Which of 10 crystals of space group Cm has a minimum direct gap of 1.880 eV, within 0.200 eV? We compute the minimum direct gap one candidate at a time with HSE06 in the unnamed plane-wave code. Relaxation of the structures was done earlier with PBEsol. Each candidate with its known mean atomic mass:

```
candidate    mean atomic mass (u)
ZnCd3HgSe5                  99.81
ZnCd3HgTe5                 124.12
Si3Ge                       39.22
YSc4InN6                    38.97
ScAlGa2O6                   30.74
LuScTa2O8                   59.15
Si7Ge                       33.65
ZnCd3HgS5                   76.35
Al2In3SbAs4                 81.99
CdSn5O6                     66.83
```

For crystals of space group Cm, earlier results mostly pair a higher mean atomic mass with a smaller minimum direct gap, and this guides the search.

First up is Si3Ge: 1.178 eV. Too low. Next is ScAlGa2O6, with the lower mean atomic mass of 30.74 u, giving 5.151 eV. A straight line through the last two results puts the target at a mean atomic mass of about 37.72 u. Closest among those left is YSc4InN6 (38.97 u), which gives 1.935 eV. That is within tolerance. This crystal is the one looked for, and the search ends.